At what biaxial strain in the (0001) plane does the density of Cs2O (R-3m) come to 4.032 g/cm³ (within 0.008 g/cm³)? To find out, we ran PBE calculations in VASP. The available settings are -3, -2, -1 and 0 %, and no others can be run.

Our first run is at 0 %, with a result of 3.976 g/cm³. The value so far is too low. Since stretching a crystal usually lowers its density, the next setting to try is -1 %, and it gives 4.031 g/cm³. With that, the result is inside the tolerance and no further runs are needed.